Which of 10 crystals that contain rubidium has a band gap of 1.77 eV, within 0.06 eV? The band gap is calculated for one candidate at a time with RPBE in Quantum ESPRESSO. Structural relaxation was not part of these runs. It had been done before, with PBEsol. Known values of the mean atomic mass for the candidates are as follows.

| candidate | mean atomic mass (u) |
|---|---|
| RbLuMg4Sb4 (P2/m) | 84.47 |
| Rb4PBr (P-6m2) | 75.46 |
| Rb4PF (P-6m2) | 65.31 |
| Rb2S3N2O3 (Pm) | 34.31 |
| Rb2Ca2BrCl5 (Cmmm) | 50.82 |
| Rb2AgSbO4 (P2_1/m) | 58.07 |
| Rb2LuYMg8Sb8 (C2/m) | 80.17 |
| Rb2AgAsO4 (P2_1/m) | 52.22 |
| Rb4PCl (P-6m2) | 68.05 |
| RbYMg4Sb4 (P2/m) | 75.86 |

A guide for the search comes from earlier results for crystals that contain rubidium. Within this group, a higher mean atomic mass mostly goes with a smaller band gap.

Starting with Rb2AgSbO4, the calculated band gap is 1.30 eV. The value is too low. We move to a lower mean atomic mass and take Rb2AgAsO4 (52.22 u), which gives 1.74 eV. This value satisfies the tolerance, and the search among the crystals stops with this one.